For MgZnSe2 (P3m1), we search for the biaxial strain in the (0001) plane that brings the density to 4.204 g/cm³, accepting any result within 0.008 g/cm³. All runs use PBEsol+D3 in SIESTA 5.4.2. Runs are available at -1, 0, +1 and +2 % and at no other settings.

A first calculation at 0 % returns 4.265 g/cm³. The value obtained so far is too high. Since stretching a crystal usually lowers its density, the next run uses +1 %, which gives 4.222 g/cm³. The last step did not go far enough, although its direction was right. A run further along, at +2 %, yields 4.180 g/cm³. No setting reaches the target of 4.204 g/cm³. It lies between the results for the neighbouring settings +1 % and +2 %, but neither is within the tolerance. The closest is +1 %, with 4.222 g/cm³. A straight line between the two results would reach the target at about +1.4 %.

The table below lists every run described above, in the order in which it was made.

```
strain (%)  density (g/cm³)
0                     4.265
1                     4.222
2                     4.180
```